Among 9 crystals that contain vanadium, one with a minimum direct gap of 2.9 eV, within 0.1 eV, was to be found. Candidates were calculated one at a time with PBEsol in VASP 6.6.1.

Earlier calculations have already provided the formation energy of every candidate. These values are listed here:

```
candidate	formation energy (eV/atom)
V2SbAsO8 (P1)	-1.91
TaVO5 (P2_1/m)	-2.60
VBi2SbO8 (I-4)	-1.70
TaNb2VO10 (Amm2)	-2.61
CaNbVO6 (Cm)	-2.81
Y2VAlO7 (Cm)	-3.19
Ta3VS10 (Amm2)	-0.54
Ca2ScVO6 (I4/m)	-3.06
LuVSe4 (I4_1/amd)	-0.90
```

Earlier results for crystals that contain vanadium show that those with a higher formation energy mostly have a smaller minimum direct gap, and this was used to guide the choice of candidates.

A value of 1.3 eV was obtained for V2SbAsO8, the first candidate. Too low, so the search moved to a lower formation energy, choosing Y2VAlO7 at −3.19 eV/atom. It gave 2.9 eV. This lies within the tolerance, and the search was stopped after two runs, with this crystal as the result.